Finding the biaxial strain in the (0001) plane that gives Al4Sb3As (R3m) a wanted band gap

At which biaxial strain in the (0001) plane does the band gap of Al4Sb3As (R3m) reach 0.332 eV, within 0.008 eV? We answer this with PBE calculations in CP2K 2026.2. The choice is limited to 0, +1, +2 and +3 %, the only settings at which runs can be made.

The first run, at 0 %, gives 0.350 eV. The first result, taken at an end of the range, was too high. That leaves settings on one side only, so we go on with +1 %, which yields 0.311 eV. Here the search ends without a match. The results for 0 % and +1 % bracket 0.332 eV, but neither is close enough. The best available is 0 %, giving 0.350 eV. Straight-line interpolation puts the target at about +0.5 %.